This section describes a search for the thickness of a film with (11-20) faces that brings the work function of LaYAl6 (P-6m2) to 3.657 eV, with a tolerance of 0.002 eV. All runs use r2SCAN in the unnamed plane-wave code. The geometries are those obtained from an earlier relaxation with PBEsol. The available settings are limited to 6.4, 9.6, 12.9 and 16.1 Å, and no runs are possible at other values.

At 9.6 Å, a value of 3.603 eV is obtained in the first run.
The value obtained so far lies below the target. To determine the direction in which to proceed, a run at 16.1 Å is added, and 3.656 eV is obtained.
With this result inside the tolerance, the search is complete after two runs.